Search for a specified band gap in crystals that contain aluminium

Using PBEsol+D3 in SIESTA, we calculate the band gap of 9 crystals that contain aluminium one by one until a value of 1.4 eV, within 0.1 eV, is found. Prior to these calculations, the structures were relaxed with PBE. The mean atomic mass of each candidate is already known and is listed below.

```
candidate	mean atomic mass (u)
Al2InSb3 (P3m1)	89.01
Al6P5N (P31m)	27.56
AlGaO3 (R3c)	28.94
Al2Ga2P3N (Cm)	37.54
Al3Ga2As2P3 (R3m)	46.32
AlAs (zinc blende)	50.95
Al4In2As5P (Cm)	61.93
AlGa4Sb5 (R3m)	91.47
AlGa2InSb4 (Pmm2)	96.04
```

Earlier results for crystals that contain aluminium link a higher mean atomic mass to a smaller band gap in most cases, and the candidates are chosen accordingly. AlGa4Sb5 is calculated first and gives a band gap of 0.0 eV. Since the result falls short of the target, the next candidate has a lower mean atomic mass. This is AlAs (50.95 u), which gives 1.5 eV. The search is thus complete after two runs, with this crystal as the result.